# Crystals of space group P6_3/mmc that contain carbon: selection by lattice parameter a

One of 9 crystals of space group P6_3/mmc that contain carbon is to be found whose lattice parameter a is 3.68 Å, to within 0.02 Å. PBEsol calculations in ABINIT treat one candidate at a time. Known beforehand is the mean atomic mass of every candidate:

```
candidate  mean atomic mass (u)
Cr2GeC                    47.16
TaC                       96.48
Zr3C2                     59.54
Ti2SnC                    56.61
Nb2AsC                    68.19
C                         12.01
Ti2CS                     34.95
Nb2GaC                    66.89
Cr2GaC                    46.43
```

In earlier results for crystals of space group P6_3/mmc that contain carbon, mean atomic masses and lattice parameters a mostly rise together. A higher mean atomic mass thus suggests a larger lattice parameter a.

The search starts with Ti2SnC, which gives 3.14 Å.

The result is below the target. A higher mean atomic mass is needed, so Nb2AsC (68.19 u) comes next and gives 3.30 Å.

The last two results give a linear estimate of about 95.69 u for the mean atomic mass. Among the rest, TaC (96.48 u) is nearest. It gives 3.69 Å.

This crystal meets the target 3.68 Å, and the search ends.